At which pressure does the mean nearest-neighbour distance of AlB5N6 (R3) reach 1.5905 Å, to within 0.0008 Å? Calculations with CHGNet 0.3.0 in the chgnet package are used to find out. Calculations can be run only at the following settings: 0, 2, 4 and 6 GPa.

Starting at 6 GPa, we obtain 1.5860 Å. As things stand the result is too low. We know that pressure usually brings the atoms closer together, and this points towards 2 GPa. That setting gives 1.5925 Å. Drawing a straight line through the last two results, we expect the target at about 3.2 GPa. The nearest setting we can use is 4 GPa. It gives 1.5887 Å. The search ends without a setting that fits. Between 2 GPa and 4 GPa, which sit next to each other among the available settings, the results bracket 1.5905 Å but both miss the tolerance. The nearer one is 4 GPa, giving 1.5887 Å, and a straight-line estimate places the target at about 3.1 GPa.